**The strain along [001] under uniaxial stress that gives ZnNiCu2 (P4/mmm) a chosen density**

Calculations with PET-OMAD-S, run in UPET 0.3.1, were used to find the strain along [001] under uniaxial stress that brings the density of ZnNiCu2 (P4/mmm) to 9.11 g/cm³, allowing a deviation of 0.01 g/cm³. For this question the available runs cover -3, -1.5, 0, +1.5 and +3 % only.

The first run, at 0 %, gives 9.14 g/cm³. So far the result is too high. It is known that stretching a crystal usually lowers its density, so +1.5 % is the natural next step, and it gives 9.11 g/cm³. This result lies within the tolerance, and the search ends.